Solving for strain along [11-20] under uniaxial stress at a prescribed volume per atom of Bi5Sb3 (R3m)

We seek the strain along [11-20] under uniaxial stress that brings the volume per atom of Bi5Sb3 (R3m) to 35.078 Å³, within 0.010 Å³, using PBE calculations in the unnamed code. Restriction: the setting is limited to -1.6, -0.8, 0, +0.8 and +1.6 %.

First run, at +0.8 %: 35.292 Å³. Result so far: too high. Known relation: stretching a crystal usually gives it more volume. Next setting accordingly: -0.8 %. Value: 35.105 Å³. Not yet at the target, though moving toward it. Run at -1.6 %: 35.046 Å³. Search ended without a match. Adjacent settings -1.6 % and -0.8 % bracket 35.078 Å³, yet neither is within the tolerance. The nearer result is that of -0.8 %, 35.105 Å³. By linear interpolation, the target would be reached at about -1.17 %.